### Finding a suitable lattice parameter a among crystals of space group P-43m

This page records a search among 13 crystals of space group P-43m for a lattice parameter a of 5.79 Å (tolerance 0.05 Å). Each candidate was calculated individually with WC as implemented in Quantum ESPRESSO. The table below lists the mean atomic mass of each candidate, which is already known.

<table>
<tr><th>candidate</th><th>mean atomic mass (u)</th></tr>
<tr><td>Ga3SbN4</td><td>48.4</td></tr>
<tr><td>Ga3InSb4</td><td>101.4</td></tr>
<tr><td>Na2Cd3Te4</td><td>99.3</td></tr>
<tr><td>Ga3InAs4</td><td>78.0</td></tr>
<tr><td>Mg3ZnSe4</td><td>56.8</td></tr>
<tr><td>Na2Mg3Te4</td><td>69.9</td></tr>
<tr><td>SiGe4Sn3</td><td>84.3</td></tr>
<tr><td>Hg3PbTe4</td><td>164.9</td></tr>
<tr><td>Na2Zn3Te4</td><td>83.6</td></tr>
<tr><td>MgZn3Se4</td><td>67.0</td></tr>
<tr><td>MgHg3Te4</td><td>142.1</td></tr>
<tr><td>Ga3InP4</td><td>56.0</td></tr>
<tr><td>AlIn3P4</td><td>61.9</td></tr>
</table>

In earlier results for crystals of space group P-43m, crystals with a higher mean atomic mass have mostly shown a larger lattice parameter a. This observation is used to choose among the candidates. The value obtained for Na2Mg3Te4, the starting candidate, is 6.72 Å. As the result exceeds the target, the search moves to a lower mean atomic mass. The next candidate, Ga3SbN4 (48.4 u), yields 4.72 Å. Linear estimate from the last two results: a mean atomic mass of about 59.9 u. The closest remaining candidate is AlIn3P4, at 61.9 u. It gives 5.77 Å. This crystal meets the target within the tolerance and is the one sought.